The task is set for InSb (wurtzite). At which thickness of a film with (10-10) faces does its band gap come to 0.669 eV, within 0.040 eV? Calculations with PBE in GPAW are used to answer this. The crystal structures were relaxed beforehand with PBEsol. This is a different method. Calculations can be carried out at 4, 8, 12 and 15.9 Å, and at no other settings.

The search is started at 15.9 Å. The result is 0.479 eV.

Too low a value was returned by the first run. That run had been made at an extreme setting. For this reason the remaining candidates all lie on one side, and 12 Å is taken next. The result is 0.668 eV.

The tolerance is met, so no further runs are needed.